# Tuning the maximum zone-centre phonon frequency without LO shift of SnO (single layer) by biaxial strain in its plane

Question: at which biaxial strain in its plane does the maximum zone-centre phonon frequency without LO shift of SnO (single layer) reach 521.81 cm⁻¹, within 2.00 cm⁻¹? The answer is obtained from PBE calculations in Quantum ESPRESSO 7.5. Calculations are available only at -2, -1, 0, +1 and +2 %.

Run 1: +2 %, result 485.13 cm⁻¹.
The value from the first run, taken at the outermost setting, was too low. This left one side of the range open, and +1 % was tried next, with the result 496.84 cm⁻¹.
By a linear estimate from the two latest runs, the target lies at about −1.1 %. The run is made at −1 %, the nearest possible setting, and gives 515.12 cm⁻¹.
A straight line through the last two results puts the target near −1.7 %. At −2 %, the nearest setting available, the value is 523.02 cm⁻¹.
This is within the tolerance of the target, and the search ends.